The question addressed here is at which strain along [111] under uniaxial stress the band gap of Si3SnC4 (P-43m) reaches 1.831 eV, within 0.009 eV. It is answered by PBE+D3 calculations in CP2K 2026.2. Within the present scheme, calculations are possible exclusively at -3.6, -2.4, -1.2 and 0 %.

The search begins at -3.6 %, where the value is 1.703 eV.

The search began at an extreme of the available settings. The value obtained there was too low, which leaves only settings on one side. Of these, -2.4 % is taken next and gives 1.774 eV.

From a linear estimate based on the last two runs, the target lies at about -1.4 %. The next run is therefore made at -1.2 %, the nearest available setting, and gives 1.832 eV.

This value meets the target of 1.831 eV within the tolerance, and no further run is needed.